## Which of the crystals of four elements has the required volume per atom

Problem: find one of 10 crystals of four elements with a volume per atom of 20.18 Å³, allowing 0.60 Å³. Calculations use LDA in CP2K, one candidate at a time.

The table lists the known mean atomic mass of every candidate.

```
candidate            mean atomic mass (u)
GaTlTeSe (R3m)                     120.17
Sc2GaInS6 (Cm)                      46.68
GeSnTeSe (R3m)                      99.48
ScSb3Te5Se (Cm)                    112.72
Mg3ZnSe2S2 (C2)                     45.04
Zn2In2Se3S (P4/mmm)                 78.67
AlGaIn2N4 (Pm)                      47.80
Si3Ge2SnN8 (C2)                     32.88
Zr2TiMoTe8 (P2/m)                  112.26
Sc3Ga2InN6 (P3m1)                   39.43
```

The choice is guided by a trend seen in earlier results for crystals of four elements: a higher mean atomic mass mostly comes with a larger volume per atom.

1. Start with AlGaIn2N4. The result is 12.93 Å³.
2. The result is below target, so a higher mean atomic mass is called for. Zn2In2Se3S has 78.67 u and comes out at 20.24 Å³.

Since this agrees with the target 20.18 Å³, the crystal sought has been found.